**The minimum direct gap of Ba4ZrTiSn2O12 (I4/mmm) as a function of biaxial strain in the (100) plane**

At which biaxial strain in the (100) plane does the minimum direct gap of Ba4ZrTiSn2O12 (I4/mmm) come to 1.987 eV, to within 0.030 eV? This question is addressed through PBEsol calculations carried out in SIESTA 5.4.2. It should be noted that results can be obtained only at -1, 0, +1 and +2 %.

The initial run was made at 0 % and produced 1.789 eV. As the value is too low and the direction of the dependence is not yet known, a second run followed at -1 %, with the result 1.971 eV. This value agrees with the target of 1.987 eV within the tolerance, and the search ends here.